Calculations with PBEsol in VASP 6.6.1, carried out for one candidate at a time, are used to find which of 9 crystals of space group P31m that contain sulfur has a shear modulus of 22.94 GPa within 0.80 GPa.

Values of volume per atom for the candidates, obtained in earlier calculations, are collected in the table below.

| candidate | volume per atom (Å³) |
|---|---|
| Cd6Te5S | 32.457 |
| Zn3Si2GeC3S3 | 14.197 |
| Cd6TeS5 | 26.187 |
| Zn3Be3Te2Se3S | 20.804 |
| Hg6TeS5 | 26.891 |
| Zn6Te3SeS2 | 24.003 |
| Mg3TeS2 | 25.684 |
| Mg6SeS5 | 23.082 |
| AlGa2Ag3S6 | 18.187 |

Earlier calculations on crystals of space group P31m that contain sulfur indicate that volume per atom and shear modulus mostly move in opposite directions: a larger volume per atom usually accompanies a lower shear modulus. The candidates are chosen accordingly.

For the first candidate, Cd6Te5S, the calculation gives 14.03 GPa. Since the result is too low, Hg6TeS5 is chosen next for its smaller volume per atom (26.891 Å³). Its calculation yields 14.81 GPa. The value lies below the target. The search therefore moves to Mg3TeS2, with a smaller volume per atom of 25.684 Å³, and obtains 14.97 GPa. This is too low, so a crystal with a smaller volume per atom is taken next: Zn6Te3SeS2, whose volume per atom is 24.003 Å³. It gives 26.34 GPa. The search ended without a match. The results so far and the rule that guided the search place the wanted crystal at a volume per atom between 24.003 Å³ and 25.684 Å³, but none of the untried candidates lies in that range. The closest result was that of Zn6Te3SeS2, at 26.34 GPa.